**Finding, among crystals of four elements, a crystal that meets a required volume per atom**

The task is to find one of 12 crystals of four elements whose volume per atom is 10.13 Å³, within 0.50 Å³. The volume per atom is obtained from calculations with PBEsol+U in Quantum ESPRESSO, made for a single candidate at a time.

What is known in advance is the mean atomic mass of each candidate, set out below.

| candidate | structure | mean atomic mass (u) |
|---|---|---|
| LiPtClO6 | P312 | 37.05 |
| Sr2TiMnO6 | Fm-3m | 37.40 |
| Al3CuAs2Se2 | P-4m2 | 56.53 |
| AlIn2Cu3O6 | P-3m1 | 45.27 |
| ScZnGaO4 | R3m | 34.87 |
| CsVMo2O8 | P-3m1 | 41.98 |
| ZnAlGaO4 | R3m | 32.30 |
| Sr2YFeO6 | Fm-3m | 41.60 |
| ZnAlSbSe | R3m | 73.27 |
| LiNiClO6 | P312 | 21.90 |
| Zn2BeSeS2 | P3m1 | 47.14 |
| HfTiPb2O6 | P4mm | 73.68 |

The candidates are chosen with a rule drawn from earlier results for crystals of four elements, in which those with a higher mean atomic mass have mostly shown a larger volume per atom.

The search starts with Al3CuAs2Se2, and the result is 22.25 Å³.

To bring the result down, a crystal with a lower mean atomic mass is chosen, namely LiNiClO6 at 21.90 u, and it yields 9.47 Å³.

This is too low, so a crystal with a higher mean atomic mass comes next: ScZnGaO4, whose mean atomic mass is 34.87 u. It gives 11.24 Å³.

The last two results, read as a straight line, place the target at a mean atomic mass of about 26.74 u. This points to ZnAlGaO4, the nearest of the remaining candidates at 32.30 u, which gives 10.35 Å³.

This meets the target 10.13 Å³ within the tolerance, and the search among the crystals concludes after four runs.